# Setting pressure so that KF (rock salt) has the wanted volume per atom

We look for the pressure that brings the volume per atom of KF (rock salt) to 15.7 Å³, within 0.2 Å³, calculating each setting with PET-MAD-S 1.6 in UPET. We can only run the calculations at 0, 2.5, 5, 7.5 and 10 GPa.

Run one is at 0 GPa. It gives 18.8 Å³. So far the result is too high. We know that pressure lowers the volume per atom, so the next run uses 2.5 GPa. It gives 17.7 Å³. The linear estimate from the last two runs puts the target near 7.0 GPa. We run at 7.5 GPa, the closest setting available, and get 16.2 Å³. Following a straight line through the two latest results, the target should lie near 9.2 GPa. The run at 10 GPa, the nearest setting, gives 15.7 Å³. The value lies within the tolerance of the target, so no further runs are needed.